At what biaxial strain in its plane does the electron affinity of Bi5SbTe8Se (single layer) reach 4.525 eV, within 0.030 eV? We answer this with calculations using HSE06@PBE in GPAW. The atomic positions and cell shapes come from an earlier relaxation with r2SCAN. Only the following settings are available for runs: -2, -1, 0, +1 and +2 %.

The first run, at 0 %, gives 4.360 eV.

Too low, but a single point says nothing about the slope. We therefore run at +1 %, which gives 4.511 eV.

This result is close enough to the target of 4.525 eV, and we stop here after two runs.